**Tuning the in-plane stress of Nb2O5 (C2/m) by biaxial strain in the (100) plane**

The in-plane stress of Nb2O5 (C2/m) should reach 1.582 GPa within 0.300 GPa. The biaxial strain in the (100) plane is varied to find the point. Method: HSE06, program: the unnamed code. The choice is limited to -1.5, -0.75, +0.75 and +1.5 %. Runs at other settings are not possible.

The first run is at +1.5 %. It gives 3.091 GPa. The result is too high. From physics, more stretching needs more tensile stress. That points to +0.75 % as the next setting. +0.75 % gives 1.668 GPa. This lies within the tolerance. The search ends.